Screening crystals of three elements for a target formation energy

Which of 9 crystals of three elements has a formation energy of -1.3351 eV/atom, within 0.1000 eV/atom? We calculate the formation energy one candidate at a time with LDA in VASP 6.6.1.

The following table gives the known mean atomic mass of every candidate.

```
candidate,structure,mean atomic mass (u)
Mg2CdAg,Heusler,67.2
YSc7N8,Cmmm,32.2
SrLaSi4,P2/c,56.5
Fe3Ni3Au2,P2/m,92.2
HfNbN2,P3m1,74.9
LaScO3,R-3c,46.4
Al2BiAs,R3m,84.5
TaSiC2,P6_3mc,58.3
Be6Te5Se,Cm,64.3
```

Prior data on crystals of three elements link a higher mean atomic mass with a higher formation energy in most cases. This relation directs the search.

The search begins with LaScO3. Its calculated formation energy is -3.9231 eV/atom. This is too low, so a crystal with a higher mean atomic mass follows: Al2BiAs, with 84.5 u. It gives -0.1301 eV/atom. A straight line through the last two results puts the target at a mean atomic mass of about 72.4 u. Of the remaining candidates, HfNbN2 comes nearest (74.9 u) and gives -1.3331 eV/atom. The search concludes with this crystal, which matches the target.